## Dependence of the transverse strain of AlN (zinc blende) on the strain along [001] under uniaxial stress and search for a target value

The question addressed here is which strain along [001] under uniaxial stress yields a transverse strain of -0.66 % for AlN (zinc blende), within 0.07 %. It is answered by PBE calculations in VASP. The set of settings for which runs are possible is limited to -2, -1, +1 and +2 %.

The initial run is performed at +1 % and gives -0.34 %. It is known that a crystal that is stretched in one direction usually shrinks across it. With the value so far too high, +2 % was therefore calculated next, giving -0.67 %. The target value, -0.66 %, is thus reached within the tolerance, and the search was stopped. Interpolating between the results, a value of exactly -0.66 % corresponds to a setting of approximately +1.97 %.